Here the task is to find, among 8 crystals of space group P2_1/m, a crystal whose minimum direct gap is 3.24 eV, with a tolerance of 0.20 eV. Each candidate is calculated separately with r2SCAN+D3(BJ)-ATM, running the unnamed code. Here is the mean nearest-neighbour distance of each candidate, as found in earlier calculations.

```
candidate	mean nearest-neighbour distance (Å)
BiSbS3	2.599
La2Si2O7	1.756
SnH9C3I	1.285
SiH9C3Cl	1.218
ZrS3	2.336
TaNbO5	1.873
SnH9C3Cl	1.259
SnH9C3Br	1.270
```

Within crystals of space group P2_1/m, earlier results point to a trend: the mean nearest-neighbour distance and the minimum direct gap mostly move in opposite directions. I choose the next candidate with this in mind.

I start with La2Si2O7, whose minimum direct gap comes out at 5.52 eV.

The result is too high. The next candidate should have a larger mean nearest-neighbour distance, so I take ZrS3, with 2.336 Å, and obtain 1.55 eV.

Since the value lies below the target, I choose a crystal with a smaller mean nearest-neighbour distance. This is TaNbO5 (1.873 Å), which gives 3.35 eV.

That is within the tolerance, so this is the crystal I was looking for.